**Tuning the band gap of GeC (P3m1) by biaxial strain in the (0001) plane**

The workflow varies the biaxial strain in the (0001) plane for GeC (P3m1). It stops when the calculated band gap is within 0.01 eV of 3.42 eV. All runs use PBEsol0 in VASP. Before these calculations, the structures had been relaxed with r2SCAN. The available settings are limited to -4.5, -3, -1.5 and 0 %.

The starting setting is 0 %. The calculated value there is 3.57 eV. An extreme setting was used first. Its result is too high. This leaves the settings on one side only. The workflow selects -1.5 % from them and obtains 3.53 eV. A linear estimate from the last two runs puts the target near -5.6 %. The closest setting that can be used is -4.5 %. It gives 3.28 eV. The linear estimate through the two latest points is -2.8 %. Rounded to an available setting, this is -3 %. The calculation there gives 3.43 eV. This meets the tolerance. The workflow ends the search.